**Finding a crystal with a given minimum direct gap among crystals of space group Cm that contain germanium**

We are looking for a minimum direct gap of 0.77 eV, within 0.10 eV, among 8 crystals of space group Cm that contain germanium. The minimum direct gap is calculated for one crystal at a time, with LAK in VASP. The structures used here were relaxed beforehand with PBE.

To guide the choice, we use the mean atomic mass, which is known for all candidates:

| candidate | mean atomic mass (u) |
|---|---|
| Y2GeSnO7 | 44 |
| Si7Ge3 | 41 |
| Y2SiGeO7 | 36 |
| Si3Ge13 | 64 |
| HfGeSn2N4 | 68 |
| Ge2BiSbTeSe4 | 102 |
| Ge2Sn2Te3Se | 106 |
| GeSn5O6 | 64 |

This trend holds for crystals of space group Cm that contain germanium in earlier results: a higher mean atomic mass mostly comes with a smaller minimum direct gap. It helps us decide which candidate to try.

The first candidate is Si7Ge3. Its minimum direct gap comes out as 1.31 eV.

Since the result exceeds the target, the next candidate has a higher mean atomic mass. This is Y2GeSnO7 (44 u), which gives 4.08 eV.

This time the rule of thumb failed: Y2GeSnO7 took us further from the target. The mean atomic mass alone does not decide the outcome. Since the result exceeds the target, the next candidate has a higher mean atomic mass. This is Ge2BiSbTeSe4 (102 u), which gives 0.33 eV.

Being below the target, the result points to a lower mean atomic mass. For Si3Ge13 (mean atomic mass 64 u), the calculation gave 0.83 eV.

That matches the target of 0.77 eV, so the search ends with this crystal.